## Finding a crystal with a given minimum direct gap among crystals that contain lead

Which of 17 crystals that contain lead has a minimum direct gap of 1.44 eV, within 0.10 eV? We calculate the minimum direct gap for one candidate at a time, with WC in FLEUR. PBEsol provides the relaxed structures. The calculations here start from them.

The mean atomic mass of every candidate is already known. The table lists it.

\begin{tabular}{lrr}
\hline
candidate & structure & mean atomic mass (u) \\
\hline
PbBrF & P4/nmm & 102 \\
CaMoPb2O6 & Fm-3m & 65 \\
Pb2TeSe & P-4m2 & 155 \\
CsPbBr3 & I4/mcm & 116 \\
SrPbSe2 & R-3m & 113 \\
BaTi2PbO6 & P4/mmm & 54 \\
TiSnPb2O6 & I4/m & 68 \\
CdPb3S4 & R-3m & 108 \\
CaPb3Se2S2 & R-3m & 110 \\
Zr2SnPbO6 & P4/mmm & 60 \\
Pb6Te3Se2S & C2/m & 151 \\
HfTiSnPbO6 & F-43m & 65 \\
CdPbSe2 & P3m1 & 119 \\
CsNaPb2Cl6 & P4/mmm & 78 \\
PbBr2 & Pnma & 122 \\
Pb5Se2S3 & R-3m & 129 \\
PbF2 & fluorite & 82 \\
\hline
\end{tabular}

Earlier data on crystals that contain lead show a trend. Those with a higher mean atomic mass mostly have a smaller minimum direct gap. We let this trend guide the search. Pb2TeSe goes first. It gives 0.70 eV. Below the target. Next comes Pb5Se2S3, with a lower mean atomic mass of 129 u. It gives 0.17 eV. Here the guide does not hold. Pb5Se2S3 moves away from the target, so the mean atomic mass is not the whole story. We go on. We need a higher value, so we move to a lower mean atomic mass. PbF2 has 82 u and gives 4.47 eV. The linear estimate gives a mean atomic mass of about 115 u. Of the crystals left, CsPbBr3 lies nearest, at 116 u. We get 1.64 eV. Fit a straight line to the last two results. The target sits at a mean atomic mass of about 118 u. CdPbSe2, with 119 u, is the best match left and yields 1.51 eV. This is within the tolerance of the target, and the search stops after five runs.